At what strain along [100] under uniaxial stress does the mean nearest-neighbour distance of MnCdS2 (Cm) reach 2.4326 Å, to within 0.0005 Å? In this example we answer that question with PBE calculations in VASP. We are limited to a fixed set of settings here, namely -1.2, 0, +1.2 and +2.4 %, so no other values can be chosen.

Our first calculation is at +2.4 %. The result is 2.4433 Å. With the value currently too high, we can use the fact that stretching a crystal usually moves its atoms apart. This points us to 0 %, which gives 2.4366 Å. Using a linear estimate based on the last two runs, the target should lie at about -1.4 %. We try -1.2 %, the nearest available setting, which gives 2.4326 Å. That falls within the tolerance, and the search is complete.